# Finding a suitable maximum zone-centre phonon frequency without LO shift among crystals that contain zinc

We ask which of 10 crystals that contain zinc has a maximum zone-centre phonon frequency without LO shift of 776 cm⁻¹, within 20 cm⁻¹. The maximum zone-centre phonon frequency without LO shift is calculated with PBEsol in VASP 6.6.1, one candidate at a time. The bulk modulus of every candidate is already known from earlier calculations and is collected below.

```json
[
  {"candidate": "MgZn2CdS4", "structure": "R3m", "bulk modulus (GPa)": 67.38},
  {"candidate": "ZnHgS2", "structure": "P6_3mc", "bulk modulus (GPa)": 66.78},
  {"candidate": "MgZn3Se4", "structure": "P-4m2", "bulk modulus (GPa)": 60.49},
  {"candidate": "Zn2HgSe2S", "structure": "Imm2", "bulk modulus (GPa)": 63.46},
  {"candidate": "ZrZnCu2", "structure": "Heusler", "bulk modulus (GPa)": 138.50},
  {"candidate": "Zn3CdO4", "structure": "I-42m", "bulk modulus (GPa)": 133.68},
  {"candidate": "ZnInAgTe3", "structure": "Cm", "bulk modulus (GPa)": 47.53},
  {"candidate": "ZnHg2Se3", "structure": "P3m1", "bulk modulus (GPa)": 54.34},
  {"candidate": "ZnCdSi2O6", "structure": "R3", "bulk modulus (GPa)": 140.73},
  {"candidate": "MgZnSnO4", "structure": "Imma", "bulk modulus (GPa)": 159.34}
]
```

Earlier results give a useful pointer here: among crystals that contain zinc, those with a higher bulk modulus tend, in most cases, to have a higher maximum zone-centre phonon frequency without LO shift as well. A first calculation on ZnHgS2 yields 330 cm⁻¹. As the value is too low, the next candidate should have a higher bulk modulus. For ZnCdSi2O6, with 140.73 GPa, the calculation gives 767 cm⁻¹. Since this result falls within the tolerance, this is the crystal that was sought, found after two runs.